The question addressed here is at which strain along [11-20] under uniaxial stress the mean nearest-neighbour distance of AlGa2InSb4 (R3m) comes to 2.7023 Å, allowing a deviation of 0.0005 Å. Calculations with MACE-MPA-0, run in MACE 0.3.16, are used to answer it. The settings available for runs are -3, -2, -1 and 0 %, and each run uses exactly one of them.

The search begins at −1 %, where the result is 2.6999 Å.

The value so far was too low, and since stretching a crystal usually moves its atoms apart, the search moved to 0 %, which gave 2.7022 Å. This meets the target of 2.7023 Å within the tolerance, and the search stopped after two runs in total.